Candidates among crystals of space group P3m1 for a specified effective electron mass

The aim is to find, among 14 crystals of space group P3m1, a crystal with an effective electron mass of 0.08 mₑ, to within 0.01 mₑ. Each candidate is calculated in turn with PBEsol in GPAW 26.7.0.

I start from the minimum direct gaps of the candidates, which earlier calculations provide:

<table>
<tr><th>candidate</th><th>minimum direct gap (eV)</th></tr>
<tr><td>Zn2CdTeSe2</td><td>0.527</td></tr>
<tr><td>ZnCd2S3</td><td>1.141</td></tr>
<tr><td>MgZn2Cd3S6</td><td>1.360</td></tr>
<tr><td>CaZn2SeS2</td><td>1.589</td></tr>
<tr><td>CaZn2Cd3S6</td><td>1.381</td></tr>
<tr><td>MgZn4O5</td><td>0.889</td></tr>
<tr><td>CsHfTlF6</td><td>5.854</td></tr>
<tr><td>NaAg2IBr2</td><td>1.233</td></tr>
<tr><td>MgGePN</td><td>1.851</td></tr>
<tr><td>MgZn2SeS2</td><td>1.729</td></tr>
<tr><td>Mg4TeSe3</td><td>1.613</td></tr>
<tr><td>MgZn2S3</td><td>2.251</td></tr>
<tr><td>BaBeS2</td><td>2.018</td></tr>
<tr><td>Pb6Te2SeS3</td><td>0.747</td></tr>
</table>

Earlier results for crystals of space group P3m1 show that those with a larger minimum direct gap mostly have a larger effective electron mass. I use this to guide the choice.

1. The search begins with MgGePN, with an effective electron mass of 0.30 mₑ.
2. Too high. I pick Zn2CdTeSe2, with a smaller minimum direct gap of 0.527 eV, and get 0.07 mₑ.

This crystal meets the target, which ends the search after two runs.